Out of 8 films with (100) faces, one with an ionisation energy of 5.6 eV is sought, within 0.1 eV. Each candidate is calculated in turn with PBE0 in the unnamed plane-wave code. Relaxation of the structures was done earlier, using r2SCAN. For each candidate, the band gap is already known from previous calculations. The table lists these values.

| candidate | crystal structure | film | band gap (eV) |
|---|---|---|---|
| MgCdHg3S5(100) | Imm2 | 8.3 Å | 2.7 |
| FeAs2(100) | Pnnm | 7.9 Å | 0.4 |
| ZrSO(100) | P4/nmm | 10.7 Å | 3.1 |
| GaAlN2(100) | P-4m2 | 4.7 Å | 3.3 |
| Ga2In3As5(100) | Imm2 | 6.3 Å | 1.6 |
| SrBiClO2(100) | Cmcm | 11.4 Å | 3.6 |
| In3AsP2(100) | Imm2 | 4.2 Å | 3.1 |
| Sr2GaSbO6(100) | I4/m | 11.0 Å | 3.3 |

For films with (100) faces, earlier results show that the ionisation energy is mostly higher where the band gap is larger. This helps in choosing which candidate to try. The first calculation, for MgCdHg3S5(100), gives 6.7 eV. Since the value is too high, Ga2In3As5(100) is chosen next for its smaller band gap, 1.6 eV. It gives 5.7 eV. That settles it: this is the crystal that was looked for.